## Crystals that contain germanium selected by their minimum direct gap

We ask which of 9 crystals that contain germanium has a minimum direct gap of 1.08 eV, within 0.08 eV. The minimum direct gap is calculated with LDA in GPAW, one candidate at a time. The table below lists the mean atomic mass of each candidate, which is already known.

```
candidate          mean atomic mass (u)
SiGe (Pmm2)                          50
HfSiGe2O8 (Cmm2)                     40
GeSn5N8 (Pm)                         56
ZnGeN2 (R-3m)                        42
SiGe2 (P3m1)                         58
Ge2SiN4 (Pm)                         33
CaGeBH (P3m1)                        31
ZrTiGe2O6 (Fm-3m)                    38
SiGe (Cm)                            50
```

Among crystals that contain germanium, a higher mean atomic mass has mostly gone together with a smaller minimum direct gap in earlier results, and the search makes use of this.

1. For SiGe2, the first candidate, the calculated minimum direct gap is 0.70 eV.
2. Since the value is too low, we move to a crystal with a lower mean atomic mass, namely GeSn5N8 at 56 u. Its result is 0.40 eV.
3. The result for GeSn5N8 moved away from the target, against the rule of thumb, so the mean atomic mass is evidently not all that matters. The search continues. As the value is too low, the next candidate should have a lower mean atomic mass. For SiGe (Pmm2), with 50 u, the calculation gives 0.49 eV.
4. This is too low, so a crystal with a lower mean atomic mass is chosen next: ZnGeN2, with a mean atomic mass of 42 u. It gives 1.04 eV.

That crystal meets the target within the tolerance, so the search concludes here, having taken four runs.